## A step-by-step search among crystals that contain bismuth for a target band gap

Our task is to find a crystal. It should have a band gap of 2.4 eV, within 0.1 eV. The candidates are 11 crystals that contain bismuth, and we calculate them one by one with r2SCAN in the unnamed plane-wave code.

We already know the volume per atom for every candidate from earlier calculations. Here they are.

```
candidate   structure  volume per atom (Å³)
EuBi3          P4/mmm                  31.2
LuBiO4         I4_1/a                  12.7
In2BiAs         I-42d                  33.1
Sr2TaBiO6        Pmm2                  16.8
Bi4PIO4          C2/m                  20.1
Lu2BiAs        P4/nmm                  30.1
Bi2O3            Fdd2                  17.8
La2BiClF2        P4mm                  22.8
ZrTiCo2Bi2      P-4m2                  18.8
NaLi2Bi3S6       C2/m                  22.4
TaNbBi2O10         Pm                  15.0
```

Here is a useful pattern from earlier results. Among crystals that contain bismuth, the band gap is mostly smaller when the volume per atom is larger. This guides the search.

The first candidate is NaLi2Bi3S6. Its band gap comes out as 1.8 eV.

The result is below what we want. We turn to Bi2O3, which has a smaller volume per atom of 17.8 Å³. Its calculation gives 2.5 eV.

This crystal is the one we wanted. The search ends after two runs.